Calculations with r2SCAN, carried out in the unnamed code, are used to find the pressure that brings the minimum direct gap of AlAgSe2 (I-42d) to 1.827 eV, within 0.005 eV. Of all possible settings, only 0, 0.5, 1, 1.5 and 2 GPa are covered by calculations.

The search begins at 0.5 GPa, with a result of 1.811 eV.
This is too low. A single run does not show which way to go, so a second run is made at 0 GPa. It gives 1.785 eV.
Drawing a straight line through the two latest results puts the target near 0.81 GPa. At 1 GPa, the nearest setting, the result is 1.836 eV.
The target of 1.827 eV lies between the results for the neighbouring settings 0.5 GPa and 1 GPa, but neither result is within the tolerance. The closest is 1 GPa, with 1.836 eV. A straight line between the two results reaches the target at about 0.82 GPa.